Which of 8 crystals that contain calcium has a bulk modulus of 57.2 GPa, within 1.0 GPa? The bulk modulus is calculated for one candidate at a time with r2SCAN in VASP 6.6.1.

For each candidate, the volume per atom is already known from previous calculations and is listed below.

```
candidate                  volume per atom (Å³)
CaCd2P2 (P-3m1)                          22.465
CaSnSe2 (P4/mmm)                         26.834
CaGe2 (R-3m)                             23.447
CaPbF4 (P4/mmm)                          15.352
Ca4Bi2O (I4/mmm)                         26.552
SrCaTe2 (P4/mmm)                         35.319
Ca5Se4S (Immm)                           25.632
CaTiO3 (cubic perovskite)                11.488
```

Among crystals that contain calcium, a larger volume per atom has mostly gone with a lower bulk modulus in earlier results. This trend guides the choice of candidates.

1. For the first candidate, SrCaTe2, the calculation gives 37.2 GPa.
2. The last result falls short of the target, so CaSnSe2 is calculated next, with a smaller volume per atom of 26.834 Å³. It gives 53.0 GPa.
3. The last two results, joined by a straight line, meet the target at a volume per atom of about 24.578 Å³. Of the remaining crystals, Ca5Se4S (25.632 Å³) is closest. It gives 53.6 GPa.
4. Since the value is too low, a candidate with a smaller volume per atom is chosen next. This is CaGe2, whose volume per atom is 23.447 Å³, and its result is 56.6 GPa.

This crystal is the one that was looked for, so the search ends here.